### Finding a crystal with a wanted surface energy among films with (10-10) faces

We searched 13 films with (10-10) faces for a surface energy of 1.495 J/m² within 0.070 J/m², calculating one candidate at a time with PET-OMat-S in UPET. Below are the mean nearest-neighbour distances of the candidates, as found in earlier calculations.

```
candidate	crystal structure	film	mean nearest-neighbour distance (Å)
NiPd5(10-10)	P-3m1	4.8 Å	2.57
ZrRuAs(10-10)	P-62m	17.0 Å	2.60
Ba2SrPt3Sb3(10-10)	R32	9.1 Å	2.82
TaN(10-10)	P-62m	12.1 Å	2.09
Zr6GeBi2(10-10)	P-62m	19.8 Å	2.86
Pb3Te2Se(10-10)	P-3m1	7.9 Å	3.00
NiMoP2(10-10)	P6_3/mmc	8.7 Å	2.31
NiCu(10-10)	R-3m	3.6 Å	2.41
MgCd2O3(10-10)	P-3m1	11.2 Å	2.16
WMoC2(10-10)	P-3m1	5.1 Å	2.12
TiCrP(10-10)	P-62m	11.1 Å	2.39
Co2Rh(10-10)	CdI2 type	6.8 Å	2.41
NbN(10-10)	NiAs type	5.2 Å	2.13
```

Earlier results show that, for films with (10-10) faces, the surface energy is mostly lower when the mean nearest-neighbour distance is larger. This guides which candidate comes next.

We start with MgCd2O3(10-10), which gives 1.618 J/m². Too high. Next is NiMoP2(10-10), with the larger mean nearest-neighbour distance of 2.31 Å, giving 1.454 J/m². The target, 1.495 J/m², is met within tolerance, so the search ends with this crystal after two runs.